Target: an in-plane stress of -5.1 GPa for HfTiSiC (Pmn2_1), within 1.0 GPa. Setting varied: biaxial strain in the (001) plane. Method: PBEsol in VASP. For this question, the choice is limited to -2.4, -1.2, +1.2 and +2.4 %, since those are the only settings at which runs are possible.

Run 1 is at -2.4 % and yields -10.8 GPa. The current value is too low, and more stretching needs more tensile stress. This points to +1.2 % as the next setting. The run gives 4.5 GPa. A straight line through the last two runs reaches the target at about -1.1 %. The nearest available setting is -1.2 %, which gives -5.1 GPa. This falls inside the tolerance, so no further runs are needed. In total the search took three runs.